### A search over the pressure for a target volume per atom of Si4GeC3 (Pmm2)

The aim is to find the pressure at which the volume per atom of Si4GeC3 (Pmm2) equals 13.19 Å³ to within 0.07 Å³. I use LDA calculations carried out with SIESTA 5.4.2. Calculations were feasible at 0, 2, 4, 6 and 8 GPa and at no other setting.

At 0 GPa, the first calculation yields 13.34 Å³.

At this point my result was too high. It is known that pressure lowers the volume per atom, so the next setting I chose was 4 GPa, and it yielded 12.72 Å³.

The target lies between the results at 0 GPa and 4 GPa, so I run at 2 GPa next. This gives 13.00 Å³.

The search ended without a match. Between the adjacent settings 0 GPa and 2 GPa, the result passes through 13.19 Å³, but neither run falls within the tolerance. Of the two, 0 GPa comes closest with 13.34 Å³. Interpolating linearly, I estimate that the target corresponds to about 0.9 GPa.